### Searching films with (110) faces for a given ionisation energy

Target: an ionisation energy of 5.271 eV, within 0.200 eV. Candidates: 11 films with (110) faces. Each is calculated in turn with optB88-vdW in SIESTA. All geometries come from an earlier relaxation with PBE.

Known values of the band gap, from earlier calculations:

| candidate | crystal structure | film | band gap (eV) |
|---|---|---|---|
| TiPtSi(110) | half-Heusler | 10.4 Å | 0.2 |
| YNbO4(110) | C2/c | 14.4 Å | 3.5 |
| LiGaS2(110) | I-42d | 4.0 Å | 3.1 |
| SiO2(110) | I-4 | 18.8 Å | 3.9 |
| MgHfN2(110) | I-42d | 5.1 Å | 1.3 |
| SiGeO4(110) | C222_1 | 5.1 Å | 4.2 |
| In2AsP(110) | I-42d | 4.3 Å | 1.7 |
| SiC(110) | zinc blende | 4.6 Å, H-capped | 2.9 |
| HgTe(110) | zinc blende | 4.7 Å | 1.6 |
| ScAuGe(110) | half-Heusler | 4.4 Å | 0.4 |
| Ca3BN3(110) | P4/mmm | 7.6 Å | 1.0 |

In earlier results for films with (110) faces, band gap and ionisation energy mostly rise together. A candidate with a larger band gap is therefore expected to have a higher ionisation energy.

SiGeO4(110) comes first. Its ionisation energy is 8.639 eV. Too high. Next comes In2AsP(110), with a smaller band gap of 1.7 eV. Result: 5.288 eV. This is the crystal that was looked for, so the search ends.